Among 11 crystals of three elements, a crystal is sought whose volume per atom equals 13.48 Å³, within 0.80 Å³. Each candidate is calculated in turn with rev-vdW-DF2 in CP2K 2026.2.

Each candidate's mean atomic mass, known beforehand, is given in the following table.

| candidate | structure | mean atomic mass (u) |
|---|---|---|
| La2CoNi | R3m | 98.86 |
| Tl4Se3S | Fmm2 | 135.81 |
| AlIn2Sb3 | Cm | 103.65 |
| Cs3RbI4 | Im-3m | 123.97 |
| GeSn2Se3 | P-3m1 | 91.16 |
| Sr3MgSe4 | Pm-3m | 75.38 |
| Ge2SeS | Pmc2_1 | 64.07 |
| AlBN2 | P-6m2 | 16.45 |
| Li2AlRh | F-43m | 35.94 |
| YIn2N3 | Immm | 60.09 |
| Y2Ge2Te5 | P-3m1 | 106.79 |

For crystals of three elements, earlier results indicate that the volume per atom is mostly larger where the mean atomic mass is higher. This trend guides the choice.

1. Calculation begins with AlBN2, which gives 12.42 Å³.
2. Since the result falls short of the target, the next candidate is Li2AlRh, with a higher mean atomic mass of 35.94 u. Its result is 13.50 Å³.

In total two runs were needed to find the crystal that was looked for.